Which biaxial strain in the (010) plane gives TiAl2NiCu4 (Pmmm) a density of 6.777 g/cm³? We accept any result within 0.010 g/cm³. To find out, we run PBEsol calculations in the unnamed plane-wave code. Keep in mind that only a few settings are available. They are -2, -1, 0, +1 and +2 %.

The first run is at 0 %. It gives 6.847 g/cm³. The current value is too high. Here the physics helps, since stretching a crystal usually lowers its density. The next setting is therefore +2 %. It gives 6.708 g/cm³. A linear estimate from the last two runs points to about +1.0 %. We cannot use that exact value. The closest setting is +1 %, and it gives 6.779 g/cm³. The result is close enough to the target of 6.777 g/cm³. We can stop the search now.

For reference, the following table collects all the runs in the order we made them.

```json
[
  {"strain (%)": 0, "density (g/cm³)": 6.847},
  {"strain (%)": 2, "density (g/cm³)": 6.708},
  {"strain (%)": 1, "density (g/cm³)": 6.779}
]
```